Out of 14 crystals of space group P3m1 that contain oxygen we seek one whose density is 7.15 g/cm³ to within 0.10 g/cm³, computing the density for one candidate at a time with PBEsol in VASP.

The table gives the known mean atomic mass of all candidates.

| candidate | mean atomic mass (u) |
|---|---|
| MgCdSn2O4 | 54.8 |
| La3ScO6 | 55.8 |
| NaGaSO | 35.2 |
| BaSnCO | 71.0 |
| Lu2YSc3O9 | 47.8 |
| GdYO3 | 58.8 |
| BeCd3O4 | 51.3 |
| LaScO3 | 46.4 |
| MgMnO2 | 27.8 |
| TiTeO | 63.8 |
| Zn3Hg3Te5O | 121.0 |
| AgSbSeO | 81.2 |
| HfSiGe2O8 | 40.0 |
| LiNbO2 | 33.0 |

Earlier results for crystals of space group P3m1 that contain oxygen show that those with a higher mean atomic mass mostly have a higher density. This guides the choice of the next candidate.

The first run is for MgMnO2 and gives 3.67 g/cm³.

Since the value is too low, the next crystal should have a higher mean atomic mass. The choice is AgSbSeO, at 81.2 u, and it yields 6.81 g/cm³.

The value is too low, so the search turns to a higher mean atomic mass: Zn3Hg3Te5O, at 121.0 u, gives 7.07 g/cm³.

With this the search is complete. This crystal meets the target of 7.15 g/cm³ within the tolerance.